The aim is to find the pressure at which the lattice parameter a of ZrTiO4 (P-4m2) reaches 3.4694 Å, to within 0.0020 Å. This is determined from calculations with PBEsol in VASP 6.6.1. Calculations are available only at 0, 2, 4, 6 and 8 GPa.

The search begins at 0 GPa, which gives 3.4826 Å.

At this stage the result is too high. It is known that pressure usually shortens the lattice parameters, so the search moved to 2 GPa, which gave 3.4737 Å.

Continuing in the same direction, the next run at 4 GPa gives 3.4652 Å.

The target of 3.4694 Å falls between the results of two adjacent settings, 2 GPa and 4 GPa, and no available setting lies between these. Neither result is within the tolerance. The best available is 4 GPa, giving 3.4652 Å, and a straight-line estimate places the target near 3.0 GPa.